Using revPBE in FLEUR MaX-R8.1, the density of states near the Fermi level was calculated for one candidate at a time, to find which of 14 crystals of space group P6/mmm reaches 0.323 states/eV per atom, within 0.020 states/eV per atom. Structures were relaxed with PBEsol first, and the properties were then calculated on those fixed structures with a different method. The candidates are listed below together with their mean atomic mass, which was already available.

| candidate | mean atomic mass (u) |
|---|---|
| LuNi5 | 78.1 |
| YB2 | 36.8 |
| LaZn5 | 77.6 |
| ScB2 | 22.2 |
| SrSi2 | 47.9 |
| YSi2 | 48.4 |
| CaSi2 | 32.1 |
| TiB2 | 23.2 |
| ZrB2 | 37.6 |
| BaSi2 | 64.5 |
| MgB2 | 15.3 |
| LaHg2 | 180.0 |
| NbB2 | 38.2 |
| HfB2 | 66.7 |

Among crystals of space group P6/mmm, a higher mean atomic mass has mostly gone with a higher density of states near the Fermi level in earlier results, and the search uses this.

First in line is LaHg2. Its density of states near the Fermi level is 0.696 states/eV per atom.

Too high, so we looked for a lower mean atomic mass. The choice is LaZn5, whose mean atomic mass is 77.6 u, and the result is 0.384 states/eV per atom.

The last two results, joined by a straight line, suggest a mean atomic mass of about 57.6 u. The nearest candidate still available is BaSi2 at 64.5 u. It gives 0.592 states/eV per atom.

With BaSi2 the value went the wrong way, contrary to the rule of thumb. Clearly the mean atomic mass does not decide everything, and the search goes on. Since the value is too high, the next candidate should have a lower mean atomic mass. That is TiB2, at 23.2 u, and it yields 0.126 states/eV per atom.

A straight line through the last two results puts the target at a mean atomic mass of about 40.7 u. Of the crystals left, NbB2 comes nearest (38.2 u), and it gives 0.336 states/eV per atom.

That matches the target of 0.323 states/eV per atom, and the search ends with this crystal.